Goal: among 13 crystals that contain sulfur, find one whose maximum atomic spin moment is 3.325 μB within 0.100 μB. Method: LDA calculations in GPAW, one candidate after another. The structures used here are not relaxed with the same method. They were relaxed earlier with PBEsol.

The table below lists the density of states near the Fermi level for each candidate. These values come from earlier calculations.

```
candidate  structure  DOS within 0.2 eV of the Fermi level (states/eV per atom)
CrS        NiAs type                                                        0.9
La2MnNiS6      Fm-3m                                                        0.3
MnMoS3        P2_1/m                                                        0.5
BaMnS3      P6_3/mmc                                                        0.4
Mn2Co3S2        R-3m                                                        0.8
La2TiMnS6      Fm-3m                                                        0.5
MnHgSeS         P3m1                                                        0.2
NaVS2            R3m                                                        1.1
MnFeSeS          R3m                                                        0.6
Co3PtGeS2       R-3m                                                        1.1
CrMoSi2S2       P2/m                                                        0.8
MnS        NiAs type                                                        0.4
FeCoS2          R-3m                                                        1.0
```

The choice is guided by earlier results for crystals that contain sulfur. In these, the crystals with a higher density of states near the Fermi level mostly have a smaller maximum atomic spin moment.

Starting with NaVS2, we obtain 1.694 μB. Too low. Following the rule of thumb, we pick MnFeSeS, with a lower density of states near the Fermi level of 0.6 states/eV per atom. The result is 3.249 μB. This crystal meets the target of 3.325 μB within the tolerance. The search ends here, after two runs.